We wanted to find the share of Ge replaced by Pb at which SnGeSiC (Cm) had a density of 7.1 g/cm³, give or take 0.1 g/cm³. For that we ran LDA in VASP. Only the settings 0, 33.3, 66.7 and 100 % are admissible for the calculations.

Our first try was at 0 %, which came out at 5.4 g/cm³. That first run, at the outermost setting, gave a value that was too low. Nothing lay past it, so we went the other way to 33.3 %, and the result was 6.0 g/cm³. Going by a straight line through the two latest results, the target sat at roughly 94 %. The closest setting on offer was 100 %, which came out at 7.1 g/cm³. So we had hit the target within the tolerance and stopped.

To keep track, we put all of those runs into one table, in the order we ran them.

| share replaced (%) | density (g/cm³) |
|---|---|
| 0 | 5.4 |
| 33.3 | 6.0 |
| 100 | 7.1 |